MgSnN2 (R3m): adjusting the biaxial strain in the (11-20) plane to obtain a set maximum zone-centre phonon frequency without LO shift

For MgSnN2 (R3m), the biaxial strain in the (11-20) plane was varied to bring the maximum zone-centre phonon frequency without LO shift to 639.0 cm⁻¹, within 1.0 cm⁻¹. Each run was a PBEsol calculation in VASP. Calculations could be done only for the settings 0, +1, +2 and +3 %, and no values between or beyond these were available.

A first run was made at 0 %. It gave 662.8 cm⁻¹. With the first result too high at the outermost setting, only one direction was left to search. I then ran +1 %, and it gave 655.1 cm⁻¹.

From a straight line through the two most recent runs, the target lay at about +3.1 %. The next run was made at +3 %, the nearest available setting, and gave 638.5 cm⁻¹. This met the target of 639.0 cm⁻¹ within the tolerance, so the search was complete.